**The pressure at which LaAlO3 (R-3c) reaches a set volume per atom**

At which pressure does the volume per atom of LaAlO3 (R-3c) come to 10.47 Å³, within 0.02 Å³? The search answers this with SCAN calculations in VASP 6.6.1. Calculations are available only at 0, 2, 4 and 8 GPa.

The first run is at 0 GPa. It gives 10.84 Å³. A result that is too high calls for a change of setting. The change is chosen because pressure lowers the volume per atom. 4 GPa is taken next. It yields 10.64 Å³. A linear estimate from the last two runs puts the target near 7.4 GPa. The closest setting that can be used is 8 GPa. The run there gives 10.46 Å³. This value is close enough to the target. The search is complete.